**Search among crystals that contain aluminium for a given maximum zone-centre phonon frequency without LO shift**

Among 12 crystals that contain aluminium, a crystal with a maximum zone-centre phonon frequency without LO shift of 768 cm⁻¹, within 20 cm⁻¹, was sought. Candidates were calculated one after another with PBEsol in VASP. Before the search, the volume per atom of each candidate was known from earlier calculations. The values were these.

```
candidate	volume per atom (Å³)
Al3InP4 (P-4m2)	21.59
Al2Mo (Fmmm)	15.33
Y2ScAlN4 (P2/m)	12.08
Hf2Al3Rh (R-3m)	16.42
HfZnAl2N4 (Pm)	11.84
AlGa3Sb2As2 (Cm)	25.70
AlIn3P4 (P-4m2)	24.04
AlBiO3 (cubic perovskite)	10.58
HfAl (P4/mmm)	18.28
Al3In2AsP4 (Imm2)	22.72
YAlO3 (Imma)	10.07
Al3PN2 (Imm2)	13.07
```

Since earlier results for crystals that contain aluminium had mostly paired a larger volume per atom with a lower maximum zone-centre phonon frequency without LO shift, this relation was used to pick the next candidate.

1. The first candidate was Y2ScAlN4, with a maximum zone-centre phonon frequency without LO shift of 638 cm⁻¹.
2. A result that low called for a smaller volume per atom. The next candidate, YAlO3, with a volume per atom of 10.07 Å³, gave 760 cm⁻¹.

This crystal was the one sought, and no further candidates were examined.